**Share of Mg replaced by Li as a control on the density of Mg (hcp)**

This section traces a search for the share of Mg replaced by Li at which the density of Mg (hcp) equals 1.77 g/cm³, within 0.06 g/cm³, based on PBE calculations performed in VASP. Calculations are available only at the following settings: 0, 16.7, 66.7, 83.3 and 100 %.

At 16.7 %, the initial run returns 1.60 g/cm³. As the result is too low and the direction of change is not yet known, a second calculation at 83.3 % follows, giving 0.81 g/cm³. A linear estimate from the last two results places the target near 2 %. We therefore run at 0 %, the closest available setting, and obtain 1.76 g/cm³. That result is close enough to the target, so no further runs are needed. In total the search took three runs.